In this example we wanted to know at which biaxial strain in the (001) plane the density of ZrHfNi2Si4 (Pm) reached 7.130 g/cm³, within 0.007 g/cm³. We answered this with PET-OMat-S calculations in UPET 0.3.1. We could only run calculations at -0.75, 0, +0.75 and +1.5 %, so we limited the search to these settings.

The first run, at 0 %, gave 7.228 g/cm³.

At this point the value was too high. We knew that stretching a crystal usually lowers its density, so we chose +0.75 % as the next setting, on the side that this pointed to. It gave 7.176 g/cm³.

We drew a straight line through the last two results. It crossed the target at about +1.41 %, so we ran the nearest available setting, +1.5 %, and got 7.127 g/cm³.

That met the target: at +1.5 % the value was 7.127 g/cm³. We needed three runs in total to reach 7.130 g/cm³.